### The biaxial strain in the (0001) plane required for a chosen density in CuCl (wurtzite)

The density of CuCl (wurtzite) depends on the biaxial strain in the (0001) plane. We seek the setting that gives 4.115 g/cm³, within 0.009 g/cm³, using calculations with PET-OMat-S in UPET 0.3.1. Runs may be carried out at -3, -1.5, 0 and +1.5 %, and at no other settings.

We begin at 0 %, which yields 4.170 g/cm³.

As the value found so far is too high and stretching a crystal usually lowers its density, the search continues with +1.5 %. The result at this setting is 4.112 g/cm³.

This agrees with the target within the tolerance, and the search concludes.